Using SevenNet 0.13.0 with SevenNet-0, the search determines the biaxial strain in the (0001) plane at which the volume per atom of Y2AlNiO6 (R-3) equals 10.612 Å³, within a tolerance of 0.030 Å³. Runs are possible only at the following settings: -2, -1, 0, +1 and +2 %.

The initial run is made at 0 % and returns 10.826 Å³. The value obtained so far is too high. Because stretching a crystal usually gives it more volume, the search moves to −1 %, which gives 10.690 Å³. From the last two points, a linear estimate places the target at roughly −1.6 %. The run at −2 %, the closest setting on offer, returns 10.561 Å³. No available setting meets the tolerance. The target of 10.612 Å³ lies between the results of the neighbouring settings −2 % and −1 %, but both miss it by too much. Of the two, −2 % comes closest with 10.561 Å³, and linear interpolation places the target at roughly −1.6 %.